One of 11 crystals that contain indium is wanted whose formation energy is -1.732 eV/atom within 0.070 eV/atom. The formation energy comes from SevenNet-0 runs in SevenNet 0.13.0, one crystal per run. The candidates and their mean nearest-neighbour distances, as obtained in earlier calculations:

| candidate | mean nearest-neighbour distance (Å) |
|---|---|
| HfMnIn2Si2 (P-3m1) | 2.8426 |
| Sc4GaInBi2N8 (Cmmm) | 2.2500 |
| In4SiO8 (C2/m) | 1.9873 |
| In5AsP4 (I-4m2) | 2.5867 |
| InNiAu2 (I-4m2) | 2.8769 |
| TaInSn2O6 (Fm-3m) | 2.1889 |
| TaInO4 (P-4m2) | 2.0526 |
| Y3InPN3 (P4/mmm) | 2.4966 |
| AgInTe2 (I-42d) | 2.8313 |
| In2GeSnO7 (Cm) | 1.9083 |
| InCuO2 (P4mm) | 2.0631 |

Guide for the choice: in earlier results for crystals that contain indium, the formation energy was mostly higher where the mean nearest-neighbour distance was larger.

The calculation for HfMnIn2Si2, the first candidate, yields 0.107 eV/atom.

The value exceeds the target, so the next candidate has a smaller mean nearest-neighbour distance. In4SiO8, at 1.9873 Å, gives -1.705 eV/atom.

It meets the target -1.732 eV/atom, and the search ends with this crystal.